We calculate the mean nearest-neighbour distance of BaSrTiSnO6 (F-43m) with PET-MAD-S 1.6 in UPET 0.3.1 at several values of the biaxial strain in the (001) plane, and stop when it reaches 2.131 Å within 0.003 Å. At present the workflow accepts just the settings -4.5, -3, -1.5 and 0 %.

At 0 %, the first calculation yields 2.152 Å.

The last run leaves the value too high. It is known that stretching a crystal usually moves its atoms apart. Accordingly, the next run takes -3 %, giving 2.107 Å.

A linear estimate from the last two runs puts the target near -1.4 %. We run the nearest available setting, -1.5 %, and get 2.129 Å.

That meets the tolerance, and the search for 2.131 Å ends here.

The following table collects every run from the steps above in the order we carried them out.

```
strain (%)  mean nearest-neighbour distance (Å)
0                                         2.152
-3                                        2.107
-1.5                                      2.129
```